This search looks for the strain along [0001] under uniaxial stress at which the minimum direct gap of AlSb (wurtzite) hits 1.41 eV to within 0.01 eV, using G0W0@PBE as implemented in ABINIT 10.8.3. The atomic positions and cell shapes used here were obtained earlier with r2SCAN. Runs are possible only at -2.25, -1.5, -0.75 and 0 %.

We start at 0 % and get 1.52 eV. The first run sat at one end of the available range and came out too high, so only settings on one side remain. The next run uses -0.75 % and gives 1.47 eV. Drawing a straight line through the last two points puts the target near -1.65 %. So we go to -1.5 %, which gives 1.41 eV. That is close enough to 1.41 eV to count, so the search ends after three runs.